Which of 15 crystals of three elements has a density of 3.51 g/cm³, within 0.20 g/cm³? Density is calculated for one candidate at a time with SevenNet-0 in SevenNet 0.13.0.

The following table lists the known mean atomic mass of each candidate.

| candidate | structure | mean atomic mass (u) |
|---|---|---|
| ScTiC2 | R-3m | 29.21 |
| ZrTiO4 | Pmn2_1 | 33.85 |
| BaFe2As2 | I4/mmm | 79.77 |
| Co5Si3Ge2 | P4/mmm | 52.42 |
| Pd3PtSi8 | Pm-3m | 61.59 |
| Si5GeSn2 | Cmm2 | 56.31 |
| ZnPd3O4 | Pm-3n | 56.08 |
| VMn2Sn | Heusler | 69.88 |
| AlB3N4 | P-43m | 14.43 |
| Zn4TeSe3 | Cm | 78.25 |
| Ga3Sb2As | P3m1 | 87.94 |
| Zn6As3P | R-3m | 64.80 |
| Mn5CoSi6 | Immm | 41.84 |
| K2AuF4 | C2/m | 50.17 |
| Al4CuPt | I422 | 61.09 |

Trend used for selection, valid for crystals of three elements: a higher mean atomic mass usually goes with a higher density, according to earlier results.

The search starts with Al4CuPt, which gives 6.46 g/cm³. This is too high, so a crystal with a lower mean atomic mass is next: ScTiC2, with 29.21 u. It gives 4.24 g/cm³. Linear estimate from the last two results: mean atomic mass ≈ 18.73 u. Nearest remaining candidate: AlB3N4 (14.43 u), result 3.39 g/cm³. Search complete: this crystal meets 3.51 g/cm³.